Setting the lattice parameter c of MgGeO3 (R32) through the pressure

For MgGeO3 (R32), the pressure is sought at which the lattice parameter c comes to 13.243 Å within 0.010 Å. The runs use SevenNet-0+D3(BJ) in SevenNet. Calculations are available only at the following settings: 0, 2, 4 and 8 GPa.

At 0 GPa, the first run yields 13.348 Å. It is known that pressure usually shortens the lattice parameters. As the value is too high, the search moves to 4 GPa and obtains 13.238 Å. The target of 13.243 Å is thus met within the tolerance, and the search stops here.